This search looks for the biaxial strain in the (0001) plane that gives MgAl2C2 (P-3m1) a volume per atom of 11.11 Å³. The tolerance is 0.03 Å³. Each run uses MACE-MPA-0+D3(BJ) in MACE 0.3.16. Only -1.2, 0, +1.2 and +2.4 % can be used. Other settings are not available for runs.

The search starts at 0 %. The result is 11.30 Å³. So far the result is too high. Since stretching a crystal usually gives it more volume, the search moves to −1.2 %. That run gives 11.10 Å³. This lies within the tolerance. The search took two runs.